The task is to find, among 8 crystals of space group P-1 that contain oxygen, one whose minimum direct gap is 1.83 eV to within 0.05 eV. Each candidate is calculated in turn with r2SCAN in VASP 6.6.1.

The following table gives the known mean atomic mass of each candidate.

```
candidate       mean atomic mass (u)
V2GaInO8                          35
Li3AlMo2As2O14                    28
Li3InMo2As2O14                    32
V2GaBiO8                          42
CsKTl2O2                         102
NaAs3H2O9                         26
Li3GaMo2As2O14                    30
BaGe2O5                           45
```

We can be guided by a trend seen before in crystals of space group P-1 that contain oxygen: those with a higher mean atomic mass mostly have a smaller minimum direct gap.

The first candidate is Li3GaMo2As2O14, and its minimum direct gap comes out as 3.35 eV.

We are above the target, so we move to CsKTl2O2, with a higher mean atomic mass of 102 u. Its result is 1.80 eV.

Since this crystal meets the target, the search is finished after two runs.